At which biaxial strain in the (11-20) plane does the maximum zone-centre phonon frequency without LO shift of GaN (wurtzite) reach 678.4 cm⁻¹, within 4.0 cm⁻¹? We answer this with PBE calculations in Quantum ESPRESSO. Runs can be performed at -3, -1.5, 0, +1.5 and +3 %, but not at any intermediate setting.

At +1.5 %, the first result is 636.0 cm⁻¹. The result falls short of the target, and with one point the direction is unclear. At +3 % we obtain 611.7 cm⁻¹.

The last two runs suggest, on a straight line, a setting of about -1.1 %. We use -1.5 % and get 680.4 cm⁻¹. The result falls within the tolerance, and no further runs are needed.